For ZnHgPI (Pmm2), the aim is an in-plane stress of −0.68 GPa, within 0.20 GPa. The biaxial strain in the (001) plane is varied, and each setting is calculated with LDA in SIESTA. The accessible settings are limited to -2, -1, +1 and +2 %.

The first setting tried is +1 %. It gives 0.78 GPa. Because more stretching needs more tensile stress, the search can respond to a value that is too high in a definite way. It continues with −2 %. That run gives −1.61 GPa. The last two runs define a straight line that meets the target at roughly −0.8 %. The setting −1 % lies closest to this. It gives −0.79 GPa. This meets the target of −0.68 GPa within the tolerance. Three runs were needed in total.